To find the pressure at which GaN (wurtzite) has a bulk modulus of 223.93 GPa, within 3.00 GPa, a series of PBEsol calculations was run in VASP 6.6.1. Only the settings 0, 4, 8 and 12 GPa were available for the runs.

At 0 GPa, the first calculation gives a value of 188.54 GPa. The opening run sat at one end of the available settings, and the value it produced was too low. The remaining candidates all lie on one side, so 8 GPa comes next. Its result is 222.81 GPa. After two runs, the target is reached: 8 GPa gives 222.81 GPa, close enough to 223.93 GPa.